### Search among crystals of four elements for a given maximum zone-centre phonon frequency without LO shift

Using SevenNet-0 in SevenNet 0.13.0, candidates from 10 crystals of four elements are calculated in turn to find a maximum zone-centre phonon frequency without LO shift of 660.48 cm⁻¹, within 20.00 cm⁻¹. Mean nearest-neighbour distance of each candidate, from earlier calculations:

| candidate | mean nearest-neighbour distance (Å) |
|---|---|
| TaFeSn2O6 (P4/mmm) | 2.12 |
| HfTiMo2N4 (Pmm2) | 2.17 |
| ZrTiGe2O6 (Fm-3m) | 2.13 |
| Mg4HfGeO8 (P3m1) | 1.92 |
| Ca2ZrHfO6 (I4/m) | 2.16 |
| ZnHgTeSe (Pmm2) | 2.62 |
| SrGeTeSe6 (P312) | 2.64 |
| ScMn2AlAs (I4mm) | 2.52 |
| VNiPt2Si2 (Pmc2_1) | 2.42 |
| Cs2Sr2BrCl5 (I4/mmm) | 3.11 |

Earlier results for crystals of four elements show that those with a larger mean nearest-neighbour distance mostly have a lower maximum zone-centre phonon frequency without LO shift. This guides the choice.

The search begins with SrGeTeSe6, whose maximum zone-centre phonon frequency without LO shift is 222.23 cm⁻¹.

That is below the target, so the next candidate should have a smaller mean nearest-neighbour distance: TaFeSn2O6, whose mean nearest-neighbour distance is 2.12 Å. It gives 653.10 cm⁻¹.

That matches the target of 660.48 cm⁻¹ within the tolerance. Search done after two runs.